**Determination of the biaxial strain in the (001) plane at which NaMgSb (P4/nmm) attains a given density**

For NaMgSb (P4/nmm), the density depends on the biaxial strain in the (001) plane. The aim is to find the setting that gives 3.51 g/cm³ within a tolerance of 0.02 g/cm³, and MS2 calculations in VASP are used for this. It is assumed that runs are possible at -3.6, -2.4, -1.2 and 0 % and at no other settings.

The first run, at 0 %, gives 3.46 g/cm³.

The next setting is fixed by the observation that stretching a crystal usually lowers its density. As the present value is too low, the run is made at −2.4 %. It gives 3.58 g/cm³.

The linear estimate from the last two runs is about −1.0 %. Since −1.2 % is the nearest available setting, it is chosen, and it gives 3.54 g/cm³.

Between −1.2 % and 0 %, which are neighbours among the available settings, the result passes through 3.51 g/cm³. Neither value is within the tolerance, however. The setting −1.2 % comes closest, giving 3.54 g/cm³. If a straight line is drawn between the two results, the target is met at about −0.7 %.